# Setting the density of ReSnSe4 (P3m1): a search over pressure

ReSnSe4 (P3m1): the pressure is sought at which the density equals 7.56 g/cm³ within 0.02 g/cm³. Runs use rev-vdW-DF2 in VASP. Runs are available only at 0, 0.5, 1, 1.5 and 2 GPa.

At 0 GPa the result is 7.30 g/cm³. Pressure raises the density. With the value too low, the next run uses 1 GPa and gives 7.50 g/cm³. By a linear estimate the target lies at about 1.30 GPa. The next run is at the nearest available setting, 1.5 GPa: 7.59 g/cm³. No setting meets the tolerance. The target 7.56 g/cm³ lies between the results of the neighbouring settings 1 GPa and 1.5 GPa, but neither is close enough. The closest is 1.5 GPa, at 7.59 g/cm³. Linear interpolation between the two reaches the target at about 1.33 GPa.

The following table lists each of the runs above in the order in which they were carried out.

| pressure (GPa) | density (g/cm³) |
|---|---|
| 0 | 7.30 |
| 1 | 7.50 |
| 1.5 | 7.59 |